A crystal with a maximum zone-centre phonon frequency without LO shift of 149.85 cm⁻¹ (tolerance 5.00 cm⁻¹) is sought among 9 crystals of space group P-6m2. Each candidate is calculated in turn, using PBE+D3(BJ) in SIESTA 5.4.2.

From earlier calculations, the bulk modulus is available for every candidate. These values are tabulated below.

| candidate | bulk modulus (GPa) |
|---|---|
| KSr2AsCl2 | 29 |
| Ga2TeSe | 34 |
| Na6BiAs | 22 |
| Cs3BrCl2 | 14 |
| Rb3BrCl2 | 16 |
| AlGaIn2O6 | 173 |
| KPb2PCl2 | 34 |
| Na6BiSb | 21 |
| KSr2AsBr2 | 27 |

For crystals of space group P-6m2, a higher bulk modulus has mostly been found together with a higher maximum zone-centre phonon frequency without LO shift in earlier results. The next candidate was selected on this basis.

Na6BiSb is calculated first: 211.72 cm⁻¹. To bring the value down, Cs3BrCl2 is calculated (bulk modulus 14 GPa, lower): 150.39 cm⁻¹. This matches the target within the tolerance, and the search ends with this crystal.